# Finding the pressure at which Pt (fcc) reaches a chosen mean nearest-neighbour distance

The question here is at which pressure the mean nearest-neighbour distance of Pt (fcc) reaches 2.781 Å, within 0.001 Å. Calculations with r2SCAN in the unnamed code answer it. One thing to be aware of is that the setting cannot be varied freely. Runs are possible at 0, 1.5, 3 and 6 GPa and at no other values.

The first run, at 0 GPa, gives 2.786 Å. The current result is too high, and pressure usually brings the atoms closer together. Putting those two together, the next setting to try was 3 GPa. It gave 2.776 Å. The last two points, joined by a straight line, hit the target at about 1.5 GPa. The nearest setting to that is 1.5 GPa, which comes out at 2.781 Å. Since this is within the tolerance, the search is finished, with three runs in total.